Target: a bulk modulus of 84.3 GPa, within 5.0 GPa. Candidates: 11 crystals of space group Pm-3m. Each is calculated in turn with PBEsol in VASP.

From earlier calculations, the volume per atom is known for every candidate:

```
candidate  volume per atom (Å³)
YPd3B                    15.447
Li4H3Cl                  11.209
RbAg3Br4                 26.538
Sc3PbSe4                 22.022
Cd4S3O                   18.223
KB6                      10.610
Li8S3O                   13.272
Li4I3Cl                  23.741
Cs3NaI4                  51.850
CaCd3O4                  13.148
Na4H3Cl                  17.188
```

In earlier results for crystals of space group Pm-3m, volume per atom and bulk modulus mostly move in opposite directions. A candidate with a larger volume per atom is therefore expected to have a lower bulk modulus. For YPd3B, the first candidate, the bulk modulus comes out as 161.2 GPa. Too high. Next comes RbAg3Br4, with a larger volume per atom of 26.538 Å³. Result: 35.5 GPa. A straight line through the last two results puts the target at a volume per atom of about 22.232 Å³. Sc3PbSe4 comes nearest among those left, at 22.022 Å³, and gives 77.2 GPa. Below the target. Cd4S3O has a smaller volume per atom, 18.223 Å³, and gives 91.9 GPa. After four runs, no match has been found. The results and the guiding rule place the volume per atom of the wanted crystal between 18.223 Å³ and 22.022 Å³, but no untried candidate lies in that interval. The nearest value came from Sc3PbSe4: 77.2 GPa.